I searched for the biaxial strain in the (001) plane that gave Si2GeO6 (C222) a strain normal to the plane of −1.203 % within 0.300 %, calculating each setting with PET-OMAD-S in UPET 0.3.1. The set of settings open to calculation was -2, -1, +1 and +2 %, and nothing else.

My first run was at +2 %. It gave −2.572 %. The result so far was too low, and a crystal that is stretched in a plane usually gets thinner across it. That pointed to −1 % as the next setting, which gave 1.243 %. From a linear estimate based on the last two runs, the target lay at about +0.9 %. I used +1 %, the nearest setting available, and got −1.254 %. Since that was close enough to −1.203 %, no further runs were needed.